At which thickness of a hydrogen-capped film with (10-11) faces does the minimum direct gap of Si (P6_3/mmc) come to 1.307 eV, within 0.050 eV? Calculations with PBEsol in the unnamed plane-wave code answer this. Only the settings 4.4, 7.3, 10.3 and 13.2 Å are available for this search.

The search begins at 13.2 Å, which yields 0.896 eV. The first result, from a setting at the end of the range, lies below the target. The remaining settings all lie on one side, and the search picks 7.3 Å from them. This run returns 1.301 eV. This meets the target: 7.3 Å gives 1.301 eV, after two runs.